For ZrHf2Se6 (P-3m1), the goal is a maximum zone-centre phonon frequency without LO shift of 256.7 cm⁻¹, with a tolerance of 0.7 cm⁻¹. The setting to vary is the biaxial strain in the (0001) plane, and each run is a PBE+D3(BJ) calculation in VASP. The available runs cover -0.8, 0, +0.8 and +1.6 % and nothing in between.

We start at +1.6 % and obtain 252.0 cm⁻¹.

The search began at one boundary of the settings, where the value proved too low. Moving to the only side left, it tries 0 % and finds 261.5 cm⁻¹.

The last two results, joined by a straight line, suggest about +0.81 %. At +0.8 %, the nearest setting on offer, the value is 256.8 cm⁻¹.

The value meets the target of 256.7 cm⁻¹ within the tolerance. The search is complete after three runs.